The question here was which of the 9 crystals of space group Pm reaches a band gap of 0.77 eV to within 0.05 eV. I used LAK in VASP and calculated the candidates one after the other. All structures were taken from an earlier relaxation with r2SCAN+rVV10. For every candidate the mean atomic mass was known beforehand, as shown in the table.

| candidate | mean atomic mass (u) |
|---|---|
| WMoO6 | 47 |
| ReSnTe2Se2 | 120 |
| PtReTe2Se2 | 132 |
| Ge2Sn2Se3S | 81 |
| WMo3TeSe3S4 | 80 |
| WMo3Te3Se3S2 | 96 |
| WMo3Te4Se3S | 104 |
| WMo3Te5Se3 | 112 |
| WMo3Se3S5 | 72 |

My choice was guided by a trend in earlier results for crystals of space group Pm: those with a higher mean atomic mass mostly have a smaller band gap.

The first candidate I calculated was WMoO6, and its band gap came out as 1.90 eV. Since the result was above the target, I moved to a higher mean atomic mass and tried WMo3Te3Se3S2 (96 u), which gave 0.74 eV. I took this crystal as the answer, having made two runs.